## W4Se3S5 (Pm): finding the biaxial strain in the (001) plane that gives the wanted volume per atom

Goal: a volume per atom of 18.11 Å³ for W4Se3S5 (Pm), within 0.03 Å³, by adjusting the biaxial strain in the (001) plane. Calculations: PBE+D3(BJ), VASP 6.6.1. I have -1, -0.5, 0, +0.5 and +1 % to choose from when setting up runs, and nothing in between.

At -1 % the result is 18.02 Å³.

The result so far is too low. Since stretching a crystal usually gives it more volume, I moved to -0.5 %, which gives 18.17 Å³.

I stopped here without a setting that works. The neighbours -1 % and -0.5 % give results on either side of 18.11 Å³, and neither falls within the tolerance. -0.5 % comes closest with 18.17 Å³. Interpolating linearly between them gives about -0.70 %.